The effective hole mass of crystals of space group Cm that contain oxygen and the search for a match

Can one of 9 crystals of space group Cm that contain oxygen reach an effective hole mass of 3.11 mₑ? A match within 0.07 mₑ counts. We test candidates one after another with LAK, run in VASP. The crystal structures were relaxed beforehand with a different method, r2SCAN.

Past calculations have worked out the band gap for each of these crystals. The table below collects them.

| candidate | band gap (eV) |
|---|---|
| MgZnSiO4 | 3.217 |
| Ta3SbN4O4 | 2.873 |
| AlGaIn2O6 | 2.298 |
| ScAlO3 | 3.739 |
| ZrTi2Pb3O9 | 2.760 |
| Mg2Zn5CdO8 | 1.524 |
| PbSb2S3O3 | 2.543 |
| ZrSi2Ge4SnO16 | 3.165 |
| Zn3CdO4 | 0.966 |

A rule of thumb guides the next pick. In earlier results for crystals of space group Cm that contain oxygen, those with a larger band gap mostly have a larger effective hole mass.

The first candidate is Mg2Zn5CdO8. Its effective hole mass comes out at 0.97 mₑ.

Too low. MgZnSiO4 has a larger band gap, namely 3.217 eV, so it comes next. It gives 3.15 mₑ.

The result is within the tolerance of the target value. This crystal is the answer.